At which strain along [110] under uniaxial stress does the volume per atom of Sr2TiMnO6 (P4/mmm) come to 11.45 Å³, within 0.01 Å³? We determine this with PBEsol in Quantum ESPRESSO 7.5. The available settings are -1.2, 0, +1.2 and +2.4 %, and no others.

The first run, at 0 %, gives 11.31 Å³. The current result is too low. It is known that stretching a crystal usually gives it more volume. The search accordingly steps to +1.2 %, where the value becomes 11.39 Å³.

A straight line through the two latest results crosses the target near +2.1 %. We therefore calculate at +2.4 %, the nearest setting, and get 11.46 Å³. The result meets the target within the tolerance, and the search stops after three runs.